The task is to find, among 13 crystals that contain nickel, one whose Debye temperature equals 524.6 K to within 9.0 K. Candidates are calculated one after another with MACE-MPA-0, using MACE.

The table below gives the known mean atomic mass of every candidate.

```
candidate    structure  mean atomic mass (u)
NiRh2             Immm                 88.17
ScNbNi2             Pm                 63.81
CoNiPd            P3m1                 74.68
NiPd2PtSi4        P4mm                 72.37
CoNi6Pt           Pmm2                 75.77
CoNiSn4         P4/mmm                 98.74
NiPdPt2Si2       P-4m2                101.91
Ni6PdIrSi8          Pm                 54.72
Cd2Co3Ni3C2       P4mm                 60.17
NiCu2Pt         I4/mmm                 95.22
Al5CoNi4          Cmmm                 42.86
Fe3CoNi8          C2/m                 58.00
Sc2Ni3S2          R-3m                 47.16
```

Among crystals that contain nickel, previous calculations indicate that a higher mean atomic mass usually goes with a lower Debye temperature. This trend informs which candidate to examine next.

The first candidate is Sc2Ni3S2, whose Debye temperature comes out as 387.5 K.

Too low, then. Moving to a lower mean atomic mass leads to Al5CoNi4 (42.86 u), for which the calculation returns 521.3 K.

This is the crystal the search was meant to find, and it took two runs to reach it.